We determine the strain along the line at right angles to a shortest lattice vector under uniaxial stress at which WTe2 (single layer) attains an electron affinity of 3.61 eV to within 0.01 eV, using r2SCAN+rVV10 in VASP. Runs can be carried out only at -1.6, -0.8, 0, +0.8 and +1.6 %, with no intermediate settings.

The first run, at 0 %, gives 3.72 eV.
With the result above the target and only one point available, a run at −1.6 % tests the direction. It returns 3.61 eV.
No further adjustment is required, as this result meets the tolerance.